At what pressure does the mean nearest-neighbour distance of Cd5TeSeS3 (Imm2) come to 2.513 Å, within 0.005 Å? Calculations with PET-MAD-S 1.6 in UPET answer this. Values exist only at 0, 2, 4, 6 and 8 GPa, with no intermediate settings.

At 2 GPa the result is 2.565 Å.

With the current value too high, the search moves to 4 GPa, because pressure usually brings the atoms closer together. This setting gives 2.539 Å.

By a straight line through the two latest runs, the target lies at about 6.0 GPa, so 6 GPa is next, giving 2.516 Å.

As this lies within the tolerance, no further runs are needed. The search took three runs.